Calculations with Stillinger-Weber, performed in LAMMPS, are used to locate the share of Zn replaced by Hg at which ZnCdTe2 (I-42d) has a lattice parameter b of 9.0089 Å, within 0.0100 Å. Calculations are available only at the following settings: 0, 25, 50, 75 and 100 %.

The search begins at 100 %, where the result is 9.1478 Å.
Since the first run already used an extreme setting and its result came out too high, there was no choice about the direction of the next step. That step was 75 %, with a result of 9.0786 Å.
Drawing a straight line through the last two points places the target near 50 %. The run is made at 50 %, the nearest possible setting, and returns 9.0133 Å.
That is close enough to the target of 9.0089 Å, so the search stops after three runs.

The runs described above are gathered here in a single table, arranged in the order of their execution.

\begin{tabular}{lr}
\hline
share replaced (\%) & b (Å) \\
\hline
100 & 9.1478 \\
75 & 9.0786 \\
50 & 9.0133 \\
\hline
\end{tabular}